I searched 11 crystals that contain oxygen for a band gap of 2.0 eV, allowing 0.2 eV. The calculations were made with PBE+D3(BJ) in Quantum ESPRESSO 7.5, one candidate after another.

From earlier calculations, the mean nearest-neighbour distance of every candidate is already known. The values are as follows.

| candidate | mean nearest-neighbour distance (Å) |
|---|---|
| H2O (C222_1) | 1.082 |
| Al2CO (F-43m) | 1.900 |
| SbAsO3 (P2_1/c) | 1.867 |
| Sr2CaCu2Bi2O8 (I4/mmm) | 2.156 |
| MgCd2SnO4 (Amm2) | 2.060 |
| Si2CO2 (I-4m2) | 1.716 |
| CdSn5O6 (Cm) | 2.202 |
| Al3GaAg4Se4O4 (R3m) | 2.325 |
| SnO (Pmn2_1) | 2.158 |
| LiAlO2 (R-3m) | 1.961 |
| Sb2O3 (Pccn) | 2.030 |

To choose the next candidate, I relied on earlier results for crystals that contain oxygen: those with a larger mean nearest-neighbour distance mostly show a smaller band gap. The search began with Al3GaAg4Se4O4, which gave 0.0 eV. As the value was too low, I moved to Sb2O3, whose mean nearest-neighbour distance of 2.030 Å is smaller. It gave 1.9 eV. That result identifies the crystal I was looking for, and no further candidates were examined.